## BaO2 (I4/mmm): reaching a target volume per atom by varying the strain along [001] under uniaxial stress

The volume per atom of BaO2 (I4/mmm) depends on the strain along [001] under uniaxial stress. Which strain along [001] under uniaxial stress gives 16.45 Å³, within 0.01 Å³? PBEsol calculations in Quantum ESPRESSO 7.5 are used to find out. Runs are available only at -0.75, 0, +0.75 and +1.5 %.

The first run is at 0 %. It gives 16.29 Å³. Current value: too low. It is known that stretching a crystal usually gives it more volume. That points to +1.5 %, which gives 16.45 Å³. This meets the target of 16.45 Å³. No further runs.